This entry tracks a search over biaxial strain in the (0001) plane for Ga2TeSe (P-6m2). The target is a maximum zone-centre phonon frequency without LO shift of 284.4 cm⁻¹ within 0.8 cm⁻¹, and each run uses PBE+D3(BJ) in the unnamed code. Available settings for the runs: -2.4, -1.2, 0, +1.2 and +2.4 %, and no others.

First run at 0 %: 291.9 cm⁻¹. Above target so far. To find out which way to go, the next run is at −2.4 % and gives 299.1 cm⁻¹. Drawing a straight line through the two latest results puts the target at about +2.5 %, so +2.4 % is used as the nearest available setting. Result: 284.1 cm⁻¹. Close enough to 284.4 cm⁻¹. Done after three runs.

Runs so far, in chronological order:

| strain (%) | max. phonon at Γ, no LO shift (cm⁻¹) |
|---|---|
| 0 | 291.9 |
| −2.4 | 299.1 |
| 2.4 | 284.1 |